## Finding the biaxial strain in the (0001) plane at which Mg4TeSeS2 (P3m1) attains a target minimum direct gap

The question here is at which biaxial strain in the (0001) plane the minimum direct gap of Mg4TeSeS2 (P3m1) reaches 1.599 eV, within 0.020 eV. I answered it with PBEsol calculations in SIESTA. Only a fixed set of settings could be run, namely -2, -1, 0, +1 and +2 %.

The first run, at 0 %, gave 1.444 eV.
The result lay below the target, and with only one run the direction was unclear. A run at +2 % gave 1.589 eV.
With this value inside the tolerance, I ended the search, having made two runs.